## Finding the biaxial strain in the (100) plane that gives MgZn4O5 (Cm) a chosen mean nearest-neighbour distance

For MgZn4O5 (Cm), the mean nearest-neighbour distance depends on the biaxial strain in the (100) plane. We look for the setting that gives 1.996 Å, within 0.001 Å, using SevenNet-l3i5 in SevenNet 0.13.0. Only a fixed set of settings can be run: -2, -1, 0, +1 and +2 %.

At −2 %, the starting point, the value comes out as 1.984 Å. Here the result is too low. Since stretching a crystal usually moves its atoms apart, we can tell where to look rather than guess. The next run uses −1 %, and it yields 1.990 Å. From the last two points, a straight line predicts the target at roughly 0.0 %. At 0 %, the nearest available setting, we get 1.996 Å. This is within the tolerance of the target, so the search ends after three runs.